Which share of As replaced by P gives Al2SbAs (R3m) a lattice parameter c of 7.295 Å, within 0.007 Å? We address this with SevenNet-l3i5 calculations in SevenNet. Calculations are available only at 0, 33.3, 66.7 and 100 %.

The initial setting is 33.3 %. It yields 7.338 Å. This is above the target. We probe a second setting, 66.7 %, to find the trend. The result is 7.293 Å. This agrees with the target within the tolerance, and the search ends.